This memo records a search for the biaxial strain in the (001) plane at which Al4N3F3 (C2) has an effective hole mass of 1.913 mₑ, within 0.020 mₑ, using PBE in GPAW. Calculations can be carried out for -2, -1, 0, +1 and +2 % only, and at no other setting.

Starting at 0 %, the calculation gives 1.976 mₑ. Since the result exceeds the target and a single point gives no direction, a probe at +2 % follows. It returns 2.196 mₑ. From a straight line through the two latest results, the target falls at roughly −0.6 %. The closest available setting is −1 %. It yields 1.913 mₑ. The result meets the target of 1.913 mₑ within tolerance. The search ends after three runs.